# Matching a target volume per atom within a set of crystals that contain tellurium

We want to find, among 14 crystals that contain tellurium, one with a volume per atom of 11.56 Å³ (within 0.10 Å³). Each candidate is calculated in turn using PBE+U in VASP 6.6.1.

Here is the mean atomic mass of every candidate, which is already available.

<table>
<tr><th>candidate</th><th>structure</th><th>mean atomic mass (u)</th></tr>
<tr><td>SmCrTeO6</td><td>P-31c</td><td>47.33</td></tr>
<tr><td>Li4NiTeO6</td><td>C2</td><td>25.84</td></tr>
<tr><td>YMnTeO6</td><td>C2/c</td><td>40.83</td></tr>
<tr><td>Ba3Fe2TeO9</td><td>P6_3mc</td><td>53.02</td></tr>
<tr><td>Mn3CdTeO8</td><td>Fdd2</td><td>40.99</td></tr>
<tr><td>MnTeO3</td><td>Pnma</td><td>46.11</td></tr>
<tr><td>Sn2TeS</td><td>P4/mmm</td><td>99.27</td></tr>
<tr><td>Ni2Te3O8</td><td>C2/c</td><td>48.32</td></tr>
<tr><td>ZnNiTe3O8</td><td>C2</td><td>48.84</td></tr>
<tr><td>YFeTeO6</td><td>P-31c</td><td>40.93</td></tr>
<tr><td>Li2Fe2TeO6</td><td>C2/m</td><td>31.74</td></tr>
<tr><td>Ti4TeO3</td><td>P-6m2</td><td>45.88</td></tr>
<tr><td>Ba2MnTeO6</td><td>I4/mmm</td><td>55.32</td></tr>
<tr><td>Na3Fe3TeO8</td><td>C2/m</td><td>32.81</td></tr>
</table>

Among crystals that contain tellurium, the earlier results show a trend: a higher mean atomic mass mostly comes with a larger volume per atom. This tells us where to look.

1. The first candidate, SmCrTeO6, gives 13.18 Å³.
2. This is too high. Going to a lower mean atomic mass leads to Mn3CdTeO8, at 40.99 u, which gives 13.52 Å³.
3. Mn3CdTeO8 does not follow the rule of thumb: its result is further from the target. So other factors besides the mean atomic mass play a role. Since the result is too high, I moved to a crystal with a lower mean atomic mass, namely Na3Fe3TeO8 (32.81 u), which gives 12.60 Å³.
4. That is too high, so the next candidate should have a lower mean atomic mass: Li2Fe2TeO6, with 31.74 u. It gives 11.53 Å³.

This crystal matches the target within tolerance, which ends the search.